## SiGeSn2O8 (C2): biaxial strain in the (001) plane required for a target density

Calculations with MACE-MPA-0+D3(BJ) in MACE 0.3.16 determine at which biaxial strain in the (001) plane the density of SiGeSn2O8 (C2) reaches 4.05 g/cm³ within 0.01 g/cm³. The accessible settings are limited to -1.5, -1, -0.5 and 0 %.

At 0 %, the first run yields 3.99 g/cm³.

The result is too low. It is known that stretching a crystal usually lowers its density, which points to -1 %. The run at -1 % gives 4.05 g/cm³. This is within tolerance of the target, and the search ends.